# On the biaxial strain in the (0001) plane required for a given volume per atom of AlGa2InO6 (R3)

I searched for the biaxial strain in the (0001) plane that gives AlGa2InO6 (R3) a volume per atom of 10.42 Å³, accepting a deviation of 0.03 Å³. All runs used PBEsol with ABINIT 10.8.3. Please keep in mind that only -2.4, -1.2, 0, +1.2 and +2.4 % can be computed. Intermediate settings are not accessible.

At 0 %, the calculation gives 10.13 Å³.

At this point the result is too low. It is known that stretching a crystal usually gives it more volume, so the search moves to +2.4 %. This gives 10.43 Å³. That is close enough to the target of 10.42 Å³, and the search concludes after two runs.